# Search over biaxial strain in the (100) plane for a chosen mean nearest-neighbour distance of LiFePO4 (Pnma)

This entry records a search over biaxial strain in the (100) plane for LiFePO4 (Pnma). The target is a mean nearest-neighbour distance of 1.715 Å, within 0.001 Å, and each run is a PET-OMat-S calculation in UPET 0.3.1. The available runs cover -0.8, 0, +0.8 and +1.6 % and nothing in between.

The run at +0.8 % comes out at 1.719 Å. With the value too high, I used what is known from physics: stretching a crystal usually moves its atoms apart. That pointed me to 0 %, and the run gave 1.714 Å. That is close enough, so no further runs were needed.